Searching over thickness of a film with (100) faces for a target ionisation energy in Li2VAlO4 (Pmmn)

Our question: at what thickness of a film with (100) faces does the ionisation energy of Li2VAlO4 (Pmmn) reach 2.64 eV, within 0.01 eV? We answer it with PBEsol calculations in Quantum ESPRESSO. Keep in mind that we cannot pick any setting we like. Runs exist for 4, 6.1, 8.1 and 10.1 Å and nothing else.

First try: 10.1 Å. This gives 2.54 eV. We started at the extreme setting. The value was too low. So we can only move in one direction, and 6.1 Å comes next. It gives 2.65 eV. That meets the tolerance. No further runs are needed.